Matching a wanted band gap within crystals that contain indium

Candidates: 10 crystals that contain indium. Target band gap: 0.455 eV, within 0.040 eV. Method: TPSS in VASP, one candidate at a time. These calculations start from structures relaxed with PBE. Below, each candidate appears with its known mean atomic mass.

| candidate | mean atomic mass (u) |
|---|---|
| AlIn3As2P2 (R3m) | 72.9 |
| In3CuAg2Sn2 (Pm) | 107.6 |
| In2Bi (cubic Laves) | 146.2 |
| In3Co2Ni (P-3m1) | 86.8 |
| AlGaIn2P4 (R3m) | 56.3 |
| NbInGe2O6 (Amm2) | 44.9 |
| InCuSn2 (P-6m2) | 103.9 |
| AlIn2Cu3O6 (C2/m) | 45.3 |
| Al2GaIn2Sb5 (Imm2) | 96.2 |
| InAs (zinc blende) | 94.9 |

For crystals that contain indium, mean atomic mass and band gap tend to move in opposite directions. Earlier results show a higher mean atomic mass mostly paired with a smaller band gap. This steers the choice.

The opening candidate, NbInGe2O6, yields 2.503 eV.

The value lies above the target. A candidate with a higher mean atomic mass is needed. In2Bi, at 146.2 u, gives 0.000 eV.

The result is too low. Next is InCuSn2, with a lower mean atomic mass (103.9 u). It gives 0.000 eV.

The value lies below the target. A candidate with a lower mean atomic mass is needed. In3Co2Ni, at 86.8 u, gives 0.000 eV.

This undershoots. The search turns to AlIn3As2P2, whose mean atomic mass is lower at 72.9 u. The result is 0.472 eV.

This crystal fits the requirement. No further candidates are needed.